## Identification of a crystal with a target band gap among crystals that contain selenium

Which of the 12 crystals that contain selenium has a band gap of 1.13 eV? A result within 0.06 eV is accepted, and the band gap is obtained for each candidate separately from HSE06@PBE calculations in GPAW. The geometries were taken from an earlier relaxation carried out with PBE+D3(BJ). Values of mean atomic mass, already available for all candidates, are listed here.

<table>
<tr><th>candidate</th><th>structure</th><th>mean atomic mass (u)</th></tr>
<tr><td>Ga4SeS3</td><td>P3m1</td><td>56.76</td></tr>
<tr><td>In6Te2Se3S</td><td>Cm</td><td>101.09</td></tr>
<tr><td>Al2Ga4Tl6Se9S3</td><td>Cm</td><td>98.59</td></tr>
<tr><td>PtSnSe2S2</td><td>P2/m</td><td>89.31</td></tr>
<tr><td>Bi5SbTe5Se4</td><td>Cm</td><td>141.37</td></tr>
<tr><td>As2Se2S</td><td>Cm</td><td>67.97</td></tr>
<tr><td>Al4Se3S</td><td>P-6m2</td><td>47.11</td></tr>
<tr><td>AsPSe3</td><td>C2/m</td><td>68.56</td></tr>
<tr><td>AlInSe2</td><td>Cm</td><td>74.94</td></tr>
<tr><td>ZrHf3Se4S4</td><td>P3m1</td><td>89.23</td></tr>
<tr><td>Bi4Sb4Te5Se6S</td><td>Pm</td><td>123.34</td></tr>
<tr><td>SiSnSe2S2</td><td>P2/m</td><td>61.48</td></tr>
</table>

The selection is guided by earlier results for crystals that contain selenium, in which a higher mean atomic mass mostly accompanies a smaller band gap.

For PtSnSe2S2, taken first, the band gap comes out as 0.75 eV.

A value below the target calls for a crystal with a lower mean atomic mass. The choice falls on AsPSe3 (68.56 u), which yields 0.69 eV.

The result for AsPSe3 has moved away from the target, contrary to the rule of thumb, so the mean atomic mass is evidently not all that matters. The search is nevertheless continued. A value below the target calls for a crystal with a lower mean atomic mass. The choice falls on Al4Se3S (47.11 u), which yields 1.87 eV.

Drawing a straight line through the two most recent results places the target near a mean atomic mass of 60.56 u. The candidate closest to this is SiSnSe2S2 (61.48 u), which yields 1.19 eV.

This meets the target: SiSnSe2S2 gives 1.19 eV.